The question is at which pressure the lattice parameter a of Ni3PdSiGe (Pmma) reaches 4.9137 Å, within 0.0020 Å. Calculations with r2SCAN in VASP 6.6.1 are used to answer it. No settings other than 0, 1.5, 3, 4.5 and 6 GPa could be computed in this series.

The initial run at 0 GPa returned 4.9483 Å. The present result is too high, and because pressure usually shortens the lattice parameters, the appropriate side of the range is clear. The next run, at 1.5 GPa, returned 4.9361 Å. According to a linear estimate based on the last two runs, the target lies at about 4.3 GPa. The nearest possible setting is 4.5 GPa, and it gave 4.9125 Å. The target is thus met within the tolerance, and the search concludes.